## Finding the volume per atom that gives AgCl (CsCl type) a chosen pressure

For AgCl (CsCl type), which volume per atom gives a pressure of -0.1 GPa, within 0.2 GPa? We answer this with calculations in VASP, using PBE. Calculations can be run only at the following settings: 20.192, 20.872, 21.403, 21.414, 21.548 and 22.065 Å³.

At 21.414 Å³, the starting point, the result is -2.5 GPa. The current value is too low. It is known that a smaller volume means a higher pressure, so the appropriate next step is 20.192 Å³, for which the value is -0.1 GPa. That is close enough to the target to count, and the search ends here.